One candidate at a time, PBEsol calculations in SIESTA give the formation energy of 14 crystals that contain calcium, with the aim of reaching -0.52 eV/atom within 0.09 eV/atom.

The following table lists the mean nearest-neighbour distance of each candidate, taken from earlier calculations.

```
candidate                  mean nearest-neighbour distance (Å)
Ca3La3Pb2 (R-3m)                                          3.51
CaLiAs (P-6m2)                                            2.69
CaZn2Sb2 (P-3m1)                                          2.77
CaZrAl8 (C2/m)                                            2.73
Ba2CaHf3O9 (Amm2)                                         2.18
Ca4Li5Al3 (P2/m)                                          3.02
CaTiN2 (I-42d)                                            2.04
CaAg (Cmcm)                                               2.97
SrCaNi8Sn4 (I422)                                         2.58
CsCaH3 (cubic perovskite)                                 2.46
Ca2FeCl2O2 (I4/mmm)                                       2.29
CaSnSO2 (P4/mmm)                                          2.30
CaRh2Ge2 (I4/mmm)                                         2.59
Ca2ZnH6 (I4/mmm)                                          1.97
```

Among crystals that contain calcium, a larger mean nearest-neighbour distance has mostly gone with a higher formation energy in earlier results, and the search uses this as a guide.

For the first candidate, Ca4Li5Al3, the calculated formation energy is -0.17 eV/atom. The result lies above the target. The next candidate therefore has a smaller mean nearest-neighbour distance: CaZn2Sb2, at 2.77 Å, which gives -0.35 eV/atom. A straight line through the last two results puts the target at a mean nearest-neighbour distance of about 2.53 Å. Of the candidates left, SrCaNi8Sn4 comes nearest (2.58 Å), and it gives -0.32 eV/atom. The rule of thumb does not hold for SrCaNi8Sn4, whose result moved away from the target. Other factors besides the mean nearest-neighbour distance play a part, and the search goes on. With the value too high, a candidate with a smaller mean nearest-neighbour distance follows. CsCaH3, whose mean nearest-neighbour distance is 2.46 Å, gives -0.57 eV/atom. With this, the search has found the crystal it was looking for after four runs.